**Finding the strain along [001] under uniaxial stress that gives Sb2Se3 (Pnma) its wanted density**

For Sb2Se3 (Pnma), we search for the strain along [001] under uniaxial stress that brings the density to 5.783 g/cm³, within 0.004 g/cm³. Each run uses HSE06+D3 in VASP 6.6.1. The available runs use -2, -1, 0, +1 and +2 %, and nothing lies in between.

Starting at −1 %, we find 5.802 g/cm³. The current result is too high. Since stretching a crystal usually lowers its density, the next run moves to 0 %, which gives 5.782 g/cm³. That is close enough to the target of 5.783 g/cm³, and the search ends here.